Search among crystals of space group P-42m for a specified band gap

Question: which of 12 crystals of space group P-42m has a band gap of 1.906 eV, within 0.080 eV? The band gap is calculated for one candidate at a time with HSE06@PBE in GPAW. The crystal structures had been relaxed with PBEsol before these calculations. Known values of mean atomic mass for all candidates are given in the following table.

```
candidate    mean atomic mass (u)
Zr3HfO8                     48.35
AlGa6InN8                   42.01
YAlGa2N4                    38.92
AlGaIn2As4                  78.25
Zn4TeSeS2                   66.53
YAl2GaN4                    33.58
Ag2HgI4                    131.99
AlGaB2As4                   52.25
B4SbAs2P                    43.23
ZrHf3Se8                   104.87
Al2GaBAs4                   54.27
SrLiAl2InP4                 43.03
```

Earlier results for crystals of space group P-42m show that those with a higher mean atomic mass mostly have a smaller band gap. This guides the choice of candidates. The first candidate is B4SbAs2P, and its band gap comes out as 1.517 eV. With the result too low, the search moves to YAl2GaN4, whose mean atomic mass is 33.58 u, a lower value. It yields 3.058 eV. A straight line through the last two results puts the target at a mean atomic mass of about 40.79 u. Of the remaining candidates, AlGa6InN8 comes nearest (42.01 u), and it gives 2.770 eV. Next, SrLiAl2InP4, picked for its higher mean atomic mass of 43.03 u because the last value was too high. It returns 1.660 eV. After four runs, the search ends without a candidate. The guiding rule and the data collected place the required mean atomic mass between 42.01 u and 43.03 u, and no remaining untried candidate lies there. Closest result: SrLiAl2InP4, with 1.660 eV.